Using the unnamed code with PBEsol, runs at several settings were made to find the strain along [0001] under uniaxial stress at which the volume per atom of Si7SnC8 (P3m1) is 10.732 Å³, within 0.010 Å³. Only the settings -3, -2, -1 and 0 % were available for the runs.

At 0 %, the first calculation gives 10.985 Å³.

Physics gives a clear hint here: stretching a crystal usually gives it more volume. With the value too high, the next setting to try was -1 %, and it produced 10.900 Å³.

A straight line through the last two runs reaches the target at about -3.0 %, so the next run was made at the nearest available setting, -3 %, which gives 10.736 Å³.

This is close enough to the target of 10.732 Å³, so the search ended after three runs.